Calculations with rev-vdW-DF2 in VASP 6.6.1 are used to find the strain along [010] under uniaxial stress at which the volume per atom of NbCrSe2S2 (P2/m) matches 19.293 Å³, with a tolerance of 0.020 Å³. Runs were possible at -2.4, -1.2, 0, +1.2 and +2.4 % only, and the discussion below is confined to these settings.

A first run is made at 0 %, yielding 19.540 Å³. At −1.2 %, the calculation gives 19.414 Å³. This setting was selected because the preceding value was too high and because stretching a crystal usually gives it more volume.

A linear estimate based on the last two runs places the target near −2.4 %. The closest setting that can be used is −2.4 %, and there the result is 19.295 Å³. The deviation from the target is within the tolerance. The search is accordingly complete after three runs.